**Which biaxial strain in the (001) plane gives Pb4TeSe2S (Pmm2) the wanted minimum direct gap**

Runs with HSEsol in VASP were used to locate the biaxial strain in the (001) plane at which the minimum direct gap of Pb4TeSe2S (Pmm2) equals 0.9 eV to within 0.1 eV. All geometries come from an earlier relaxation with rev-vdW-DF2. The set of possible settings is fixed: -4.5, -3, -1.5 and 0 %.

Starting at 0 %, the result is 0.5 eV. The first result, taken at the outermost setting, was under the target. The search can only move one way from there, so -1.5 % followed, giving 0.6 eV. The last step helped but did not go far enough. At -4.5 %, further in the same direction, the result is 1.1 eV. Drawing a straight line through the last two results gives roughly -3.3 %. The next run is at -3 %, the nearest available setting, and gives 0.9 eV. That is within the tolerance, so the search stops here.